This section identifies which of 9 crystals with the antifluorite structure has a maximum zone-centre phonon frequency without LO shift of 179 cm⁻¹, within 9 cm⁻¹. The maximum zone-centre phonon frequency without LO shift is calculated for one candidate at a time with HISS in the unnamed plane-wave code.

Values of mean nearest-neighbour distance for the candidates, obtained in earlier calculations, are collected in the table below.

| candidate | mean nearest-neighbour distance (Å) |
|---|---|
| Be2Si | 2.282 |
| In2Rh | 2.725 |
| In2Ag | 2.872 |
| In2Pd | 2.762 |
| Zn2Si | 2.544 |
| In2Au | 2.836 |
| Mg2Si | 2.741 |
| Cd2Si | 2.776 |
| Al2Co | 2.410 |

The choice of candidates rests on a trend seen in earlier results for crystals with the antifluorite structure, where a larger mean nearest-neighbour distance mostly comes with a lower maximum zone-centre phonon frequency without LO shift.

In2Ag is taken first and gives 128 cm⁻¹. This is too low, so a crystal with a smaller mean nearest-neighbour distance is taken next: Cd2Si, whose mean nearest-neighbour distance is 2.776 Å. It gives 183 cm⁻¹. After two runs, the search ends with Cd2Si, whose value of 183 cm⁻¹ meets the target.